Searching crystals that contain strontium for a target formation energy

The task: find one of 14 crystals that contain strontium whose formation energy is -2.900 eV/atom, within 0.100 eV/atom. We calculate candidates one by one with r2SCAN in VASP.

The table below shows the mean nearest-neighbour distance for each candidate, taken from earlier calculations.

```json
[
  {"candidate": "SrZnAsF", "structure": "P4/nmm", "mean nearest-neighbour distance (Å)": 2.5238},
  {"candidate": "Sr3Sc2TiO9", "structure": "P-3m1", "mean nearest-neighbour distance (Å)": 2.1575},
  {"candidate": "SrCa2SbN", "structure": "P4/mmm", "mean nearest-neighbour distance (Å)": 2.6764},
  {"candidate": "Sr2TiGeO6", "structure": "Fm-3m", "mean nearest-neighbour distance (Å)": 2.0714},
  {"candidate": "Sr3HfSn2O9", "structure": "Cmmm", "mean nearest-neighbour distance (Å)": 2.1992},
  {"candidate": "SrCaTa2O6", "structure": "Imm2", "mean nearest-neighbour distance (Å)": 2.1199},
  {"candidate": "SrHg2", "structure": "P6/mmm", "mean nearest-neighbour distance (Å)": 3.1037},
  {"candidate": "SrTiAl2O6", "structure": "P4/mmm", "mean nearest-neighbour distance (Å)": 1.9599},
  {"candidate": "Sr2ZrHfO6", "structure": "C2/m", "mean nearest-neighbour distance (Å)": 2.1636},
  {"candidate": "SrCaHfPbO6", "structure": "F-43m", "mean nearest-neighbour distance (Å)": 2.2212},
  {"candidate": "Sr2CaSe3", "structure": "P-3m1", "mean nearest-neighbour distance (Å)": 3.0673},
  {"candidate": "SrTl", "structure": "CsCl type", "mean nearest-neighbour distance (Å)": 3.5258},
  {"candidate": "Sr3Ti2RuO9", "structure": "P4/mmm", "mean nearest-neighbour distance (Å)": 2.1139},
  {"candidate": "SrCaPt2O6", "structure": "P-6m2", "mean nearest-neighbour distance (Å)": 2.1583}
]
```

Among crystals that contain strontium, a larger mean nearest-neighbour distance mostly goes with a higher formation energy, as earlier results show. This guides our next pick.

We start with SrCa2SbN. The result is -1.228 eV/atom. This is too high. So we pick a crystal with a smaller mean nearest-neighbour distance: SrTiAl2O6, with 1.9599 Å. It gives -2.939 eV/atom. That matches the target of -2.900 eV/atom, and we stop here after two runs.